Biaxial strain in the (001) plane and the in-plane stress of CdSe (zinc blende): locating a target value

Find the biaxial strain in the (001) plane for which the in-plane stress of CdSe (zinc blende) equals 0.35 GPa, within 0.07 GPa. The calculations use PBEsol and run in ABINIT. Calculations are available only at -1.6, -0.8, +0.8 and +1.6 %.

At -1.6 %, the first calculation gives -0.72 GPa.

The value so far is too low. We know that more stretching needs more tensile stress. So the next setting is +0.8 %, on the side this points to. It gives 0.34 GPa. The target of 0.35 GPa is reached within the tolerance. The search ends after two runs.